The aim is to find which of 11 crystals of space group I-4m2 has an effective electron mass of 0.437 mₑ, within 0.020 mₑ. The effective electron mass is calculated for one candidate at a time, with LDA in GPAW. Each crystal structure had first been relaxed using PBE. Earlier calculations give the band gap of every candidate. These values are collected in the table below.

| candidate | band gap (eV) |
|---|---|
| Mg3Te2S | 1.843 |
| Hf2SiSnO8 | 3.231 |
| MgCd2Se2S | 1.009 |
| HfSi2SnO8 | 2.485 |
| CsRbHgPdI6 | 0.781 |
| HfGeO4 | 2.658 |
| BeCd2Se2S | 0.946 |
| Al2GaSbAs2 | 0.581 |
| HfSi2GeO8 | 1.172 |
| Cd2PbSe2S | 0.847 |
| ZnCd2Se2S | 0.499 |

Earlier results for crystals of space group I-4m2 show that those with a larger band gap mostly have a larger effective electron mass. This guides the choice of candidates.

The first candidate is BeCd2Se2S. Its effective electron mass comes out as 0.115 mₑ. Being below the target, this calls for a candidate with a larger band gap. HfSi2SnO8, at 2.485 eV, gives 0.418 mₑ. The result meets the target of 0.437 mₑ within the tolerance. This crystal is the one sought, and the search ends after two runs.